The task is to find, among 10 crystals of three elements, one with a transverse speed of sound of 4.08 km/s to within 0.10 km/s. Candidates are calculated one by one with PET-OMat-S in UPET.

Each candidate's mean atomic mass, known beforehand, is given in the table below.

| candidate | mean atomic mass (u) |
|---|---|
| Pt2SiGe (P2_1/m) | 122.7 |
| HgCdTe2 (P-4m2) | 142.1 |
| TaCrN2 (Pmm2) | 65.2 |
| NiPdSn2 (Pmc2_1) | 100.6 |
| AlAgTe2 (P-3m1) | 97.5 |
| TaNbC2 (Pmm2) | 74.5 |
| Al2PN (Cm) | 24.7 |
| GeSn3C2 (P6_3mc) | 75.5 |
| Hf2Si3Ge (C2) | 85.6 |
| WMo2Si6 (C222) | 60.5 |

Among crystals of three elements, a higher mean atomic mass has mostly gone with a lower transverse speed of sound in earlier results, and the choice is guided by this. The first calculation, for Pt2SiGe, yields 1.99 km/s. The result falls short of the target. The next candidate is therefore TaCrN2, whose mean atomic mass is lower at 65.2 u, and it yields 4.03 km/s. As the value meets the target of 4.08 km/s within the tolerance, the search ends with this crystal.